The search covers 12 crystals of space group P3m1 that contain iridium, with a target bulk modulus of 176.0 GPa and a tolerance of 4.0 GPa. The bulk modulus of one candidate at a time is calculated with PET-OMat-S in UPET. Previously calculated values of mean nearest-neighbour distance are as follows.

| candidate | mean nearest-neighbour distance (Å) |
|---|---|
| Al4Ni3Cu2Ir | 2.42 |
| Al6CoIr3 | 2.50 |
| NiAgIr2 | 2.62 |
| Co3IrRu3 | 2.55 |
| Co2AgIr | 2.53 |
| Pd2Ir2SiGe | 2.48 |
| Co5Ir5Ru2 | 2.56 |
| Al2RhIr | 2.53 |
| Cu2RhIr | 2.61 |
| Pt2RhIr | 2.71 |
| Ni2AgIr3 | 2.59 |
| Co10NiIr | 2.46 |

The choice of candidates follows a trend seen in earlier results for crystals of space group P3m1 that contain iridium, where a larger mean nearest-neighbour distance mostly goes with a higher bulk modulus. The first candidate is Co5Ir5Ru2, with a calculated bulk modulus of 241.5 GPa. This is above the target, so the next candidate has a smaller mean nearest-neighbour distance: Al4Ni3Cu2Ir, with a mean nearest-neighbour distance of 2.42 Å. It gives 140.9 GPa. From a straight line through the last two results, the target corresponds to a mean nearest-neighbour distance of about 2.47 Å. The nearest candidate left is Pd2Ir2SiGe, with 2.48 Å. It gives 152.4 GPa. With the result too low, the search turns to a larger mean nearest-neighbour distance. Co2AgIr, with 2.53 Å, gives 176.9 GPa. Co2AgIr meets the target with 176.9 GPa, after four runs.